This search covers 10 crystals of space group Pm. The target is a band gap of 0.859 eV, within 0.040 eV, and each candidate gets its own rSCAN run in GPAW 26.7.0. Before the calculations, the structures were relaxed with rev-vdW-DF2.

Known values of the mean atomic mass for the candidates:

\begin{tabular}{lr}
\hline
candidate & mean atomic mass (u) \\
\hline
Ge4Te2SeS & 82.09 \\
W2Mo2Te7Se & 127.65 \\
Ge7SnTe3Se5 & 87.80 \\
Sn4Te2SeS & 105.13 \\
Ge3SnSe3S & 75.70 \\
Pb4Te2SeS & 149.38 \\
Sn4Se3S & 92.98 \\
Ge3SnTe2Se2 & 93.72 \\
Ge3SnSe4 & 81.56 \\
Ge7SnSe5S3 & 69.88 \\
\hline
\end{tabular}

Among crystals of space group Pm, mean atomic mass and band gap mostly move in opposite directions: a higher mean atomic mass tends to mean a smaller band gap. This guides our choice. For W2Mo2Te7Se, the first candidate, the band gap is 0.000 eV. This is too low, so we pick a crystal with a lower mean atomic mass: Ge7SnSe5S3, at 69.88 u. It gives 0.943 eV. Fitting a straight line to the last two results points to about 75.03 u in mean atomic mass. Among those left, Ge3SnSe3S is nearest with 75.70 u. Its result is 0.832 eV. The result meets the target of 0.859 eV, so this is our crystal.